Among 12 crystals that contain gallium, a crystal with a volume per atom of 21.4 Å³ within 0.6 Å³ is sought. The candidates are calculated one after another with PBE+D3(BJ) in VASP 6.6.1. Known values of the mean atomic mass for the candidates are collected in the following table.

```
candidate	mean atomic mass (u)
LiGaBr4 (Cmmm)	66
Al2Ga2Te2SeS (P3m1)	70
GaCuBr4 (P2/m)	75
AlGaO3 (R3m)	29
AlGaIn2Se6 (Cm)	80
GaAuSeS (Pmm2)	94
GaAlAs2 (P3m1)	62
GaIn5Te2Se4 (P3m1)	101
GaS (P6_3/mmc)	51
GaB5P2N4 (Cm)	20
Ga2Cu (P4/mmm)	68
GaAuCl4 (C2/m)	68
```

Earlier results for crystals that contain gallium show that those with a higher mean atomic mass mostly have a larger volume per atom. This trend was used to guide the choice of candidates. A value of 25.1 Å³ is found for the first candidate, LiGaBr4. The value is too high, and GaS, having a lower mean atomic mass of 51 u, is therefore examined. It gives 21.5 Å³. This crystal is therefore the one that was sought, and the search was concluded after two runs.